The task is to find, among 13 crystals of four elements, a crystal with a density of 5.34 g/cm³ within 0.20 g/cm³. We calculate one candidate after another with PBE+U, using SIESTA. The table below lists the known mean atomic mass of each candidate.

\begin{tabular}{lrr}
\hline
candidate & structure & mean atomic mass (u) \\
\hline
AlCuW2O8 & P2 & 49 \\
Mg2CrSeO8 & Amm2 & 26 \\
SrTi2SnO6 & P4mm & 40 \\
Sr3ZrTi2O9 & P4/mmm & 40 \\
VZn2AsO7 & C2/m & 34 \\
MnFeS2O8 & C2/m & 25 \\
BaTi2SnO6 & Fm-3m & 45 \\
SrCaHf2O6 & P4/mmm & 58 \\
BaHf2PbO6 & Pmm2 & 80 \\
Li4VInO6 & Cm & 24 \\
Ba2CaTi3O9 & Cmm2 & 40 \\
TiSiSn2O8 & P3m1 & 37 \\
Ba2HfTiO6 & Amm2 & 60 \\
\hline
\end{tabular}

Among crystals of four elements, a higher mean atomic mass mostly goes with a higher density, according to earlier results. This guides which candidate I pick next.

1. Our first calculation treats MnFeS2O8 and gives a density of 3.49 g/cm³.
2. Because the result is too low, we move to a higher mean atomic mass and choose SrTi2SnO6 (40 u). Its result is 5.26 g/cm³.

The search stops here, after two runs, because this crystal meets the target closely enough.